One candidate at a time, the band gap of 11 crystals that contain arsenic is calculated with PBE in Quantum ESPRESSO 7.5 until one comes to 1.1 eV, within 0.1 eV.

The table lists the formation energy of every candidate, taken from earlier calculations.

| candidate | structure | formation energy (eV/atom) |
|---|---|---|
| Ga2SbAs | R3m | −0.2236 |
| Al7As5P2 | R3m | −0.5238 |
| Ga4SbAs2P | P-42m | −0.2834 |
| Al2GaBAs4 | Pm | −0.1976 |
| Cs2AgAsCl6 | Fm-3m | −1.2499 |
| Ga2In4As4PN | C222 | −0.1545 |
| Al7GaAs4P4 | Pmm2 | −0.5321 |
| In4AsP3 | Cc | −0.2317 |
| Ga3In3SbAsP4 | Pm | −0.2372 |
| Li3AsO4 | Pnma | −1.8919 |
| Al3Ga3As4P2 | P-4m2 | −0.4440 |

In earlier results for crystals that contain arsenic, the band gap is mostly smaller when the formation energy is higher. This is used to choose the next candidate.

For Li3AsO4, the first candidate, the band gap comes out as 4.2 eV.

Since the value is above the target, a candidate with a higher formation energy follows: Al7GaAs4P4, at −0.5321 eV/atom. Result: 1.3 eV.

From the last two points, a linear estimate points to a formation energy of roughly −0.4383 eV/atom. Al3Ga3As4P2, with −0.4440 eV/atom, is the nearest candidate left. Its result is 1.2 eV.

This is the crystal sought, and the search ends.